Using PET-OMAD-S+D3(BJ) in UPET, we search for the pressure at which the volume per atom of HfI2F2 (Cmmm) equals 28.8 Å³, give or take 0.1 Å³. Calculations are available only at 0, 0.5, 1 and 1.5 GPa, so the answer has to be one of these settings.

The first run, at 0 GPa, gives 29.4 Å³. The value so far is too high. Since pressure lowers the volume per atom, the next setting to try is 1 GPa, which gives 28.4 Å³.

Fitting a straight line to the last two runs puts the target at about 0.60 GPa. We take 0.5 GPa, as close as we can get, and find 28.8 Å³. The result is therefore acceptable and no further runs are needed.